Sought is the pressure at which LaCu2 (P6/mmm) has a density of 7.50 g/cm³ (within 0.02 g/cm³). Calculations with WC in GPAW are used for this. No settings other than 0, 1, 2 and 3 GPa are accessible for the runs.

First, 0 GPa is tried. This gives 7.36 g/cm³. Because pressure raises the density, a value that is too low indicates on which side the next setting should lie. The setting 1 GPa was taken and yielded 7.46 g/cm³. Since the last step was in the right direction but too small, 3 GPa is calculated next, yielding 7.65 g/cm³. As the target is bracketed by 1 GPa and 3 GPa, the run at 2 GPa is made next. It gives 7.56 g/cm³. A setting that meets the tolerance was not found. The results at 1 GPa and 2 GPa, which are neighbours among the available settings, lie on either side of 7.50 g/cm³, and the one at 1 GPa is closest, with 7.46 g/cm³. By linear interpolation, 7.50 g/cm³ would be reached at about 1.4 GPa.